At which share of Cs replaced by K does the lattice parameter a of CsAu (CsCl type) reach 4.0731 Å, within 0.0200 Å? This is determined by calculations with AM05 in SIESTA 5.4.2. Only the settings 0, 25, 50, 75 and 100 % are available for calculation.

A first run at 100 % gives 3.8883 Å.

Since the first run, at the outermost setting, came out too low, the search is confined to the settings on one side of it. The next run, at 50 %, gave 4.0742 Å. This falls within the tolerance, so no further settings were tried.